InSb (Cmcm): finding the biaxial strain in the (100) plane that gives a target density

The question addressed by these r2SCAN calculations in VASP 6.6.1 is at which biaxial strain in the (100) plane the density of InSb (Cmcm) equals 6.624 g/cm³, within a tolerance of 0.020 g/cm³. Only the settings -1, 0, +1 and +2 % were available for the runs.

The search begins at 0 %, with a result of 6.831 g/cm³.

At this point the result is too high. It is known that stretching a crystal usually lowers its density. This points the search toward +2 %, where the value is 6.618 g/cm³.

The value of 6.618 g/cm³ at +2 % satisfies the target of 6.624 g/cm³, and the search is complete after two runs.